The task is to find, among 13 crystals that contain nitrogen, a crystal whose effective hole mass is 1.40 mₑ, to within 0.06 mₑ. Each candidate is calculated in turn with r2SCAN in VASP 6.6.1.

For each candidate, the minimum direct gap is known from earlier calculations:

| candidate | minimum direct gap (eV) |
|---|---|
| Si3Ge2SnN8 (Pm) | 3.060 |
| HfSi5N8 (R-3m) | 2.484 |
| Si2N2O (Cmc2_1) | 5.632 |
| La3Ge2N3O4 (I-4m2) | 1.492 |
| ScGaIn2N4 (Pm) | 1.330 |
| Al2InBN4 (Cm) | 2.537 |
| Al4B3As6N (R3m) | 0.302 |
| Si3As3N (P6_3/m) | 1.506 |
| Y2AlBN4 (Cm) | 2.556 |
| CaTiN2 (P3m1) | 2.338 |
| YGaIn4N6 (P3) | 1.056 |
| NaAsNF (R3m) | 2.418 |
| Sr2SiCN4 (C2/m) | 1.972 |

The choice is guided by earlier results for crystals that contain nitrogen. In these, a larger minimum direct gap mostly comes with a larger effective hole mass.

Our first choice is Si3As3N, and its effective hole mass turns out to be 0.35 mₑ.

Below the target: a larger minimum direct gap is needed, and Si3Ge2SnN8, at 3.060 eV, gives 1.40 mₑ.

This crystal therefore meets the target, and the search stops after two runs.